Goal: a maximum zone-centre phonon frequency without LO shift of 1652.3 cm⁻¹ for C (single layer), within 10.0 cm⁻¹, by tuning the biaxial strain in its plane. Calculations: PBEsol in GPAW 26.7.0. I can only run the calculations at -1.2, 0, +1.2 and +2.4 %.

At 0 % the result is 1584.5 cm⁻¹. The value is below the target. To find out which way to move, I ran +1.2 %, which gives 1514.6 cm⁻¹.

A straight line through the last two runs reaches the target at about −1.2 %. The nearest setting available is −1.2 %, which gives 1656.9 cm⁻¹. Good enough: the result is within tolerance, and I made three runs in total.

Here are all the runs described above, in the order I made them.

```
strain (%)  max. phonon at Γ, no LO shift (cm⁻¹)
0                                         1584.5
1.2                                       1514.6
−1.2                                      1656.9
```